The question is which of 12 bromine-doped crystals has a substitution energy of -0.8 eV, within 0.1 eV. The substitution energy is calculated one candidate at a time with MACE-MPA-0+D3(BJ) in MACE 0.3.16. The change in volume per atom of each candidate is known from earlier calculations. The values are listed below.

```
candidate	crystal structure	defect	change in volume (%)
WSe2	P6_3/mmc	Br-doped, cell of 24 atoms	1.609
Mo2TeSe3	P-6m2	Br-doped, cell of 36 atoms	-0.275
ZrI2Cl2	P2/c	Br-doped, cell of 30 atoms	0.547
ZnO	zinc blende	Br-doped, cell of 32 atoms	4.019
ScSbTeSe2	R3m	Br-doped, cell of 35 atoms	0.412
ZnHgS2	Cm	Br-doped, cell of 36 atoms	1.758
Mo2TeSeS2	P3m1	Br-doped, cell of 24 atoms	2.371
WSnSeS3	P3m1	Br-doped, cell of 24 atoms	1.183
W2SeS3	P-3m1	Br-doped, cell of 36 atoms	0.544
MnCdTe2	Cm	Br-doped, cell of 32 atoms	-0.259
Ga4TeSe3	P3m1	Br-doped, cell of 32 atoms	-0.784
HgO	Pnma	Br-doped, cell of 32 atoms	7.552
```

For bromine-doped crystals, earlier results link the change in volume per atom and the substitution energy. Where the change in volume per atom is larger, the substitution energy is mostly higher. This guides the selection. The search begins with Br-doped ZnO, which gives a substitution energy of 2.2 eV. The target is lower than this result. A candidate with a smaller change in volume per atom is therefore chosen. Br-doped Ga4TeSe3, at -0.784 %, gives -0.8 eV. This matches the target of -0.8 eV within the tolerance. It is the crystal that was sought.